The pressure at which the elastic constant C13 of PtSn (NiAs type) attains 113.1 GPa, to within 1.0 GPa, is to be determined. For this purpose, calculations are carried out with PBEsol using VASP 6.6.1. The settings open to calculation are restricted to 0, 2, 4 and 6 GPa.

A value of 104.6 GPa results from the first run, at 2 GPa.

The result lies below the target, and one run does not indicate the direction of change. A second run is therefore made at 6 GPa, giving 121.8 GPa.

A straight line through the last two runs reaches the target at about 4.0 GPa. The nearest available setting is 4 GPa, which gives 113.2 GPa.

Since this falls within the tolerance, the search is complete, three runs having been made.